## Finding the biaxial strain in the (010) plane that gives Si3Ge4Sn (Amm2) a set in-plane stress

Target: an in-plane stress of -1.9 GPa for Si3Ge4Sn (Amm2), within 0.3 GPa. Calculations with PBE in GPAW search over biaxial strain in the (010) plane. Available settings for runs: -2.4, -1.2, +1.2 and +2.4 %, and none in between.

A first calculation at -2.4 % yields -3.6 GPa. The current value is too low. As more stretching needs more tensile stress, the search steps to -1.2 % and obtains -1.8 GPa. That meets the target of -1.9 GPa within tolerance. The search stops here, after two runs.